## LiCr4BiO8 (I-4m2): mean nearest-neighbour distance against strain along [100] under uniaxial stress

Question: at which strain along [100] under uniaxial stress does the mean nearest-neighbour distance of LiCr4BiO8 (I-4m2) reach 1.999 Å, within 0.001 Å? We answer this with PBEsol calculations in VASP. Runs can be done at 0, +1.2, +2.4 and +3.6 % and nowhere else. Any answer has to come from one of these settings.

The search begins at 0 %, with a result of 2.007 Å. The opening run used one end of the settings. Its value is above what we want. Only the settings on one side can help now. With +2.4 %, the result is 2.002 Å.

A linear estimate from the last two points puts the target near +3.8 %. We run +3.6 %, the closest setting. It gives 1.999 Å. That is close enough to 1.999 Å. We stop after three runs.